Finding the pressure that gives Ge4Te3Se (Pm) the wanted mean nearest-neighbour distance

Question: which pressure brings the mean nearest-neighbour distance of Ge4Te3Se (Pm) to 2.715 Å, within 0.001 Å? We use PBEsol calculations in VASP to find out. Only the settings 0, 2, 4 and 6 GPa can be used for the runs.

The search starts at 0 GPa, with a result of 2.728 Å. So far the result is too high. We use a known fact here: pressure usually brings the atoms closer together. This points to 2 GPa, which gives 2.724 Å. We draw a straight line through the last two results. It meets the target at about 6.5 GPa. We run at 6 GPa, the closest setting we have, and get 2.715 Å. That meets the target of 2.715 Å. No more runs are needed.